# Screening crystals that contain lanthanum for a target minimum direct gap

Which of these 13 crystals that contain lanthanum has a minimum direct gap of 3.750 eV, within 0.100 eV? We calculate the minimum direct gap one candidate at a time, using PBEsol in GPAW 26.7.0.

The candidates and their formation energy, as found in earlier calculations, are as follows.

```
candidate,formation energy (eV/atom)
LaNbO4 (Cmmm),-2.946
LaNbO4 (P-4m2),-2.885
SrLa2SnO6 (P2_1/c),-2.758
LaVPb2O6 (Pmm2),-2.073
LaSc2F9 (Cmmm),-3.926
LaScAl2O6 (Fm-3m),-3.121
RbLaSn2O6 (I-42m),-2.149
LaMgScO4 (Aem2),-3.138
LaInTeSe (R3m),-1.144
LaAl2BiO6 (R32),-2.755
La4Ti3O12 (R-3),-3.418
LaAgSe2 (P2_12_12_1),-1.235
KLaNbBiO6 (F-43m),-2.252
```

Earlier results for crystals that contain lanthanum show that a higher formation energy mostly goes with a smaller minimum direct gap. This guides the choice.

LaNbO4 (Cmmm) is calculated first and gives 2.427 eV.

Too low, so we look for a lower formation energy. LaSc2F9 has -3.926 eV/atom. It gives 6.157 eV.

By a straight line through the last two results, the target lies near -3.294 eV/atom in formation energy. La4Ti3O12 is closest at -3.418 eV/atom. It gives 2.963 eV.

The search ends here without a match. The expected formation energy lies between -3.926 eV/atom and -3.418 eV/atom. This follows from the data collected and the rule used to pick candidates. The untried candidates all lie outside this range. La4Ti3O12 came closest, with 2.963 eV.